To find the biaxial strain in the (0001) plane for which the volume per atom of In8TeSe6S (R3m) equals 28.561 Å³ within 0.060 Å³, we run a series of PBE+D3(BJ) calculations in the unnamed plane-wave code. We can run calculations at -3, -2, -1 and 0 %, and at no other settings.

The search begins at 0 %, with a result of 29.744 Å³. It is well established that stretching a crystal usually gives it more volume. With the current value too high, the sensible next choice is -1 %, and it yields 29.370 Å³. A straight line through the last two runs reaches the target at about -3.2 %. The nearest available setting is -3 %, which gives 28.596 Å³. That does it. The run at -3 % gives 28.596 Å³, which meets the target after three runs.